This search covers 14 crystals that contain germanium. The goal is a volume per atom of 28.0 Å³, within 0.7 Å³. Candidates are calculated one at a time with rev-vdW-DF2 in VASP 6.6.1. Each candidate comes with a known mean atomic mass. Here are the values.

\begin{tabular}{lr}
\hline
candidate & mean atomic mass (u) \\
\hline
Ge3SnI8 (P3m1) & 112.6 \\
ZnGeSn2O4 (P4mm) & 54.9 \\
GaInGe2Se5 (P3m1) & 80.5 \\
GeSnS2 (Pmn2\_1) & 63.9 \\
GeH4 (P2\_12\_12\_1) & 15.3 \\
Ga4GeTe6S (P-3m1) & 95.8 \\
ZnGeN2 (P-6m2) & 41.5 \\
CuGe2Sn3O6 (P4mm) & 55.1 \\
Lu2Au2GeSn (P3m1) & 155.9 \\
In3Ge2BiTe8 (Pm) & 122.8 \\
VGaGe2 (R3m) & 66.5 \\
GeSnTeSe (Pm) & 99.5 \\
Ge2Bi2Te5 (R3m) & 133.5 \\
GeSnSb4Te5S3 (Cm) & 100.9 \\
\hline
\end{tabular}

Earlier data on crystals that contain germanium help here. In these, the volume per atom is mostly larger where the mean atomic mass is higher. This tells us which candidate to try.

The first calculation is for GaInGe2Se5. It gives 23.3 Å³.

We are below the target. Next is GeSnSb4Te5S3, with a higher mean atomic mass of 100.9 u. Its result is 29.4 Å³.

A linear estimate from the last two results points to a mean atomic mass near 96.2 u. The closest remaining candidate is Ga4GeTe6S (95.8 u). The result is 26.0 Å³.

The result is below the target. The next candidate should have a higher mean atomic mass. We take GeSnTeSe, whose mean atomic mass is 99.5 u. It gives 27.7 Å³.

The result is close enough to the target. This crystal is the answer.